# Searching crystals of two elements for a wanted band gap

Our candidates are 10 crystals of two elements. The goal is a band gap of 0.58 eV, within 0.10 eV. Each calculation uses TPSS in VASP and covers one crystal. The structures used here come from an earlier relaxation with PBE.

The table below gives the known mean atomic mass of each candidate.

```
candidate          mean atomic mass (u)
TaMo5 (P4/mmm)                    110.1
AgIr (P4/mmm)                     150.0
ZrO2 (I4_1/amd)                    41.1
Nb3Os (Pm-3n)                     117.2
SiGe2 (Pmn2_1)                     57.8
ZnO (zinc blende)                  40.7
Nb3Si (Pm-3n)                      76.7
LaNi5 (P6/mmm)                     72.1
MgO (wurtzite)                     20.2
ZnO (rock salt)                    40.7
```

Earlier results for crystals of two elements link the two properties the opposite way: a higher mean atomic mass mostly comes with a smaller band gap. This holds for crystals of two elements, and we use it to guide the choice.

We start with MgO. The result is 3.46 eV. Too high. The next candidate should have a higher mean atomic mass. We choose TaMo5, whose mean atomic mass is 110.1 u, and get 0.00 eV. The result is too low. We move to a lower mean atomic mass and take Nb3Si (76.7 u). It gives 0.00 eV. This is too low, so we go to a crystal with a lower mean atomic mass. That is SiGe2, with 57.8 u. Its result is 0.53 eV. This is the crystal we were looking for.